**The Young's modulus of crystals of three elements and the choice of a candidate**

One at a time, candidates from 8 crystals of three elements are calculated with r2SCAN in VASP 6.6.1 until one shows a Young's modulus of 500.5 GPa, within 10.0 GPa.

Previous calculations provide the mean nearest-neighbour distance for all candidates.

| candidate | structure | mean nearest-neighbour distance (Å) |
|---|---|---|
| GaAlSb2 | P3m1 | 2.664 |
| Al4GaCo5 | P4/mmm | 2.446 |
| Co3PdSi4 | R3 | 2.329 |
| Ge4TeSe3 | Cmmm | 2.825 |
| SrPb3S4 | Pm-3m | 2.995 |
| Si3GeO8 | Cmmm | 1.777 |
| In2PN | P-4m2 | 2.304 |
| TlMo3N | Pm-3m | 2.265 |

The choice of candidates rests on earlier results for crystals of three elements: in these, a larger mean nearest-neighbour distance usually comes with a lower Young's modulus.

For TlMo3N, the first candidate, the calculated Young's modulus is 317.2 GPa.

The value falls short of the target, so the search moves to a smaller mean nearest-neighbour distance, taking Si3GeO8 (1.777 Å). Its result is 497.2 GPa.

This crystal is therefore the one sought, and the search ends.